Which of 12 single layers has an electron affinity of 4.496 eV, within 0.060 eV? We calculate the electron affinity one candidate at a time with r2SCAN+rVV10 in VASP 6.6.1. All structures had previously been relaxed with PBE+D3(BJ), a different method from the one used for the properties.

Values of the band gap from earlier calculations are available for all candidates and appear in the table that follows.

| candidate | band gap (eV) |
|---|---|
| CdI2 | 2.851 |
| InTe | 1.986 |
| Mg4H2O5 | 3.289 |
| Si2CO2 | 3.213 |
| PtS2 | 2.026 |
| Hf3TeS5 | 0.171 |
| Pt2Se3S | 0.361 |
| VCl3 | 0.567 |
| SnSe2 | 1.035 |
| NiPS3 | 0.773 |
| ZrHfS4 | 1.421 |
| SnS2 | 1.875 |

Among single layers, a larger band gap has mostly gone with a smaller electron affinity in earlier results, which helped direct the search. For the first candidate, ZrHfS4, the calculation gives 5.273 eV. To bring the result down, we choose a crystal with a larger band gap, PtS2 at 2.026 eV, which gives 4.638 eV. With the result too high, the search moves to CdI2, whose band gap of 2.851 eV is larger, and obtains 3.763 eV. After three runs, no untried candidate remains with a band gap between 2.026 eV and 2.851 eV, which is the interval where the results and the guiding rule place the wanted crystal. Of the crystals computed, PtS2 came closest, with 4.638 eV.